We looked for the biaxial strain in the (0001) plane at which the mean nearest-neighbour distance of Ta4VWC6 (P3m1) comes to 2.163 Å, allowing a tolerance of 0.001 Å. Each run used rev-vdW-DF2 in CP2K 2026.2. Calculations are available only at the following settings: -3.6, -2.4, -1.2 and 0 %.

Starting from 0 %, the first result is 2.183 Å. The value so far is too high. Since stretching a crystal usually moves its atoms apart, the next setting to try is −1.2 %, which gives 2.172 Å. A straight-line estimate through the last two runs lands at about −2.2 %. Since −2.4 % is the nearest available setting, that was run next, giving 2.163 Å. With 2.163 Å at −2.4 %, the target of 2.163 Å is met. In total the search used three runs.